### Searching crystals that contain nitrogen for a target quasiparticle mass enhancement

We are looking for a crystal among 13 crystals that contain nitrogen whose quasiparticle mass enhancement is 1.382, give or take 0.020. Each candidate is calculated separately with PBEsol+DMFT in w2dynamics 1.1.5 on the bands of Quantum ESPRESSO 7.5. The geometries come from an earlier relaxation with r2SCAN. The calculations assume a paramagnet at 600 K. The table below lists the maximum instantaneous d-shell moment of each candidate, taken from earlier calculations.

```
candidate   structure  max. instantaneous moment of a d shell (μB)
ZrNbN2         P4/mmm                                          1.6
Ti2InN       P6_3/mmc                                          1.6
Ta2VN3           Amm2                                          1.7
Zr2NbN3         P-3m1                                          1.6
ZrNb2CN2         Imm2                                          1.6
V2InN        P6_3/mmc                                          1.9
ZrV2CN2          Imm2                                          1.8
Hf2TiTaN2        Amm2                                          1.5
Ta4Cr3RuN4       I4mm                                          1.9
Nb2V2N5            Cm                                          1.7
TaWMoN3            R3                                          1.7
VN          rock salt                                          1.8
ZrNbN2          P-6m2                                          1.6
```

Within crystals that contain nitrogen, earlier results link the two properties. Crystals with a larger maximum instantaneous d-shell moment mostly have a larger quasiparticle mass enhancement, and we pick the next candidate with this in mind. We start with Ta2VN3, which gives 1.157. That is too low, so we move to a crystal with a larger maximum instantaneous d-shell moment: V2InN, at 1.9 μB. It gives 1.377. Its value is close enough to 1.382, which makes it the crystal we wanted. The search took two runs.